Search among crystals that contain arsenic for a target maximum zone-centre phonon frequency without LO shift

The aim of this search is a maximum zone-centre phonon frequency without LO shift of 647 cm⁻¹ within 20 cm⁻¹ among 12 crystals that contain arsenic. The maximum zone-centre phonon frequency without LO shift of each candidate was calculated individually with SevenNet-l3i5 in SevenNet. The table below gives the volume per atom of every candidate, taken from earlier calculations.

```
candidate,structure,volume per atom (Å³)
GaInBAs3,P3m1,21.967
Al2Ga3AsP4,Imm2,21.277
B5SbAs4,R3m,14.706
Ga4AsP3,P-4m2,21.468
Li2In2Sn2Sb3As,Fmm2,30.835
AlGa2Sb2As,P3m1,27.838
BiAsS4,I4_1/a,23.310
Al2In4As3N3,Cm,19.813
AlGa5AsN5,Cm,13.121
Li2Hg2Sn2Sb3As,Fmm2,29.390
Ga5InAs6,P31m,24.744
AlNi5As,P4/mmm,12.310
```

Among crystals that contain arsenic, a larger volume per atom has mostly gone with a lower maximum zone-centre phonon frequency without LO shift in earlier results, and I chose candidates accordingly.

Starting with Li2Hg2Sn2Sb3As, I obtain 222 cm⁻¹. To raise the result, I turned to B5SbAs4, which has a smaller volume per atom of 14.706 Å³. Its result is 656 cm⁻¹. That is within the tolerance of the target, and I stopped the search at this crystal.